Goal: a volume per atom of 8.96 Å³, within 0.30 Å³, among 14 crystals of space group R-3. The volume per atom comes from PBE calculations in Quantum ESPRESSO 7.5, one candidate at a time.

The following table gives the known mean atomic mass for every candidate.

| candidate | mean atomic mass (u) |
|---|---|
| Si5P6O25 | 20.2 |
| Sc2AlBiO6 | 42.2 |
| LiNbO3 | 29.6 |
| Li8NbO6 | 16.3 |
| Ca2LaFeO6 | 37.1 |
| LaTiO3 | 47.0 |
| AlCoO3 | 26.8 |
| CaZnC2O6 | 22.5 |
| Li2NbAsO6 | 27.8 |
| La2SnPbO6 | 70.0 |
| Ba2LaIrO6 | 70.2 |
| MgFeO3 | 25.6 |
| TiSn3O8 | 44.3 |
| Li2IrOsO6 | 49.2 |

Among crystals of space group R-3, the mean atomic mass and the volume per atom have mostly risen together in earlier results: where the mean atomic mass is higher, the volume per atom is usually larger. The search uses this as a guide.

The first candidate is LiNbO3, and its volume per atom comes out as 11.46 Å³.

Since the value is too high, a lower mean atomic mass is needed. Li8NbO6 has 16.3 u and gives 8.83 Å³.

So this is the crystal that fits the target of 8.96 Å³. The search ends after two runs.